Among 10 crystals of space group Cm that contain sulfur, I want the one whose formation energy comes to -0.67 eV/atom within 0.02 eV/atom. The formation energy is calculated with PET-OMat-S in UPET 0.3.1, candidate by candidate.

Known mean atomic mass of each candidate:

```
candidate,mean atomic mass (u)
Zn3Cd2Se2S3,67.51
Zn7Hg2Te6S3,95.59
Ti2Pt2SeS7,65.77
LaScTa2S8,66.85
ZnCdSeS,72.21
Ge2Bi2Te4S,122.85
Mg3Zn3Se5S,58.00
ZnIn2SeS3,67.17
Zn2Cd3S5,62.83
Cd6Te2SeS3,92.07
```

In earlier results for crystals of space group Cm that contain sulfur, mean atomic masses and formation energies mostly rise together, a higher mean atomic mass with a higher formation energy. That guides which candidate I try.

1. I start with Cd6Te2SeS3: -0.56 eV/atom.
2. Too high. I switch to a lower mean atomic mass, choosing Zn3Cd2Se2S3 at 67.51 u: -0.71 eV/atom.
3. The linear estimate from the last two results is a mean atomic mass of roughly 74.06 u. The closest remaining candidate is ZnCdSeS, at 72.21 u. Result: -0.68 eV/atom.

This is the crystal sought. Search finished after three runs.